# Searching crystals of four elements for a chosen transverse speed of sound

Which of 9 crystals of four elements has a transverse speed of sound of 3.668 km/s, within 0.040 km/s? We calculate the transverse speed of sound with MACE-MPA-0 in MACE, one candidate at a time.

The table below collects the mean nearest-neighbour distance of the candidates, taken from earlier calculations.

| candidate | structure | mean nearest-neighbour distance (Å) |
|---|---|---|
| Zn2SiSnN4 | Pc | 1.90 |
| Mn2CdFe4Pb | R-3m | 2.65 |
| Mg2Zn3CdO6 | C2 | 2.01 |
| PtWMoSi3 | Amm2 | 2.59 |
| Si7Ge3SnC5 | Cm | 2.04 |
| Mg3Al2SnO8 | Cm | 1.94 |
| Ca2LaTaO6 | C2/m | 2.12 |
| ZrTaAlC | P3m1 | 2.39 |
| BaSnSO2 | P4/mmm | 2.40 |

Among crystals of four elements, earlier results suggest that the transverse speed of sound is mostly lower when the mean nearest-neighbour distance is larger. The search makes use of this trend.

The search starts with Ca2LaTaO6, which gives 2.995 km/s.

The value falls short of the target, so we go to a smaller mean nearest-neighbour distance. For Zn2SiSnN4 (mean nearest-neighbour distance 1.90 Å), the result is 3.669 km/s.

That is close enough to 3.668 km/s, and the search among the crystals is complete.